Calculations with PBEsol in the unnamed code were used to locate the pressure at which the shortest interatomic distance of HgSe (zinc blende) came to 2.652 Å, within 0.002 Å. Only the settings -2, -1, 0, 0.3, 1.5, 3, 30 and 100 GPa were available for the calculations.

The first run, at 0 GPa, gave 2.656 Å. The result was too high, so the next setting was taken on the side indicated by the relation that pressure usually brings the atoms closer together. 3 GPa was then calculated, giving 2.611 Å. A straight line through the last two runs reached the target at about 0.27 GPa. The nearest available setting, 0.3 GPa, gave 2.651 Å. The target of 2.652 Å was thus met within the tolerance, and no further runs were made.